We look for the share of Se replaced by S that brings the ionisation energy of GeSe (single layer) to 4.464 eV (tolerance 0.020 eV), calculating with HSE06 in VASP 6.6.1. The geometries used here had been relaxed with LDA first. The choice is limited to 0, 25, 50, 75 and 100 %. Settings in between can't be run.

A first run at 100 % comes out at 4.730 eV. Too high on the first run, at the edge of the range. Only one direction is left to search. With 75 %, the result is 4.600 eV.

The last two runs, joined by a straight line, point to about 49 %. So the next run is at 50 %, the nearest setting available, and it gives 4.518 eV. A linear estimate from the last two points puts the target near 34 %. We run the closest available setting, 25 %, and get 4.452 eV. This meets the target, and we stop.